One at a time, 14 crystals that contain rubidium are calculated with PET-MAD-S 1.6 in UPET until one has a mean nearest-neighbour distance of 2.4946 Å, within 0.0600 Å.

For all candidates the mean atomic mass is known beforehand:

| candidate | structure | mean atomic mass (u) |
|---|---|---|
| RbScF4 | P4/mbm | 34.40 |
| RbSrCl3 | P4/mbm | 55.89 |
| Rb4PCl | P-6m2 | 68.05 |
| RbAlF4 | P4/mmm | 31.41 |
| RbSn2P3O12 | R-3 | 33.77 |
| CsRbTlBiCl6 | F-43m | 84.44 |
| RbKY2Cd2As4 | Cm | 82.69 |
| Cs3RbF4 | Im-3m | 70.02 |
| Rb2Pb2H5Br | P4/mmm | 67.03 |
| CsRbCl2 | R-3m | 72.32 |
| RbK2Bi | Heusler | 93.16 |
| CsRbScTlCl6 | F-43m | 68.04 |
| Rb4TaGaF12 | P-3m1 | 45.58 |
| RbK2BiF6 | Fm-3m | 48.66 |

Earlier results for crystals that contain rubidium show that those with a higher mean atomic mass mostly have a larger mean nearest-neighbour distance. This guides the choice. The first candidate is RbAlF4, with a mean nearest-neighbour distance of 1.9802 Å. Too low. Moving to a higher mean atomic mass, the next candidate is RbK2BiF6 (48.66 u), which yields 2.5147 Å. That meets the target of 2.4946 Å, and the search stops after two runs.